Which of 17 crystals that contain titanium has a formation energy of −0.75 eV/atom, within 0.05 eV/atom? We calculate the formation energy with PBE+D3(BJ) in VASP, one candidate after another. Previous calculations already determine the mean nearest-neighbour distance for every candidate, which the table summarises.

\begin{tabular}{lr}
\hline
candidate & mean nearest-neighbour distance (Å) \\
\hline
TiW2MoS8 (Pmm2) & 2.401 \\
TiPbI6 (R3) & 2.812 \\
TiSn4Se2S8 (P3m1) & 2.572 \\
TiPtTe2Se2 (Pm) & 2.579 \\
TiPtSe4 (P-3m1) & 2.537 \\
ZrTiSn2S8 (P2) & 2.474 \\
TiSnTe4 (P-3m1) & 2.864 \\
HfTiBrN2Cl (Pm) & 2.211 \\
Zr2TiSe5S (Cm) & 2.572 \\
Ti2Se3S (Cm) & 2.471 \\
TiSn3Se6S2 (P3m1) & 2.639 \\
TiWSeS3 (Cm) & 2.422 \\
ZrTi2S6 (P-3m1) & 2.463 \\
TiAlO3 (P3m1) & 1.855 \\
TiBr3 (P-1) & 2.542 \\
TiTeS (P3m1) & 2.568 \\
TiPtS4 (P3m1) & 2.403 \\
\hline
\end{tabular}

The choice follows a trend from earlier results for crystals that contain titanium: where the mean nearest-neighbour distance is larger, the formation energy is mostly higher as well.

We begin with TiSn4Se2S8, which gives −0.64 eV/atom. The value exceeds the target, so we move to TiPtSe4, whose mean nearest-neighbour distance of 2.537 Å is smaller. It gives −0.72 eV/atom. The value lies within the tolerance, so this is the crystal in question and no further candidates need checking.